Among 13 crystals of space group Fmmm I want to find one with a density of 4.38 g/cm³, within 0.40 g/cm³. The density is computed with r2SCAN in the unnamed code for one candidate after another. Each candidate comes with a known mean atomic mass, given in this table.

| candidate | mean atomic mass (u) |
|---|---|
| Rh | 102.9 |
| C | 12.0 |
| I | 126.9 |
| Ti | 47.9 |
| Cu | 63.5 |
| Pd | 106.4 |
| B | 10.8 |
| Sr | 87.6 |
| ZrB2 | 37.6 |
| S | 32.1 |
| W | 183.8 |
| Te | 127.6 |
| Zn | 65.4 |

Among crystals of space group Fmmm, a higher mean atomic mass has mostly gone with a higher density in earlier results, so I let that steer the search. To begin, I calculate Cu and obtain a density of 8.77 g/cm³. Since the value lies above the target, I choose a crystal with a lower mean atomic mass. This is C (12.0 u), which gives 2.15 g/cm³. A straight line through the last two results puts the target at a mean atomic mass of about 29.3 u. Of the crystals left, S comes nearest, at 32.1 u, and it gives 2.32 g/cm³. Since the value lies below the target, I choose a crystal with a higher mean atomic mass. This is Ti (47.9 u), which gives 4.30 g/cm³. That is within the tolerance, so this is the crystal I was looking for.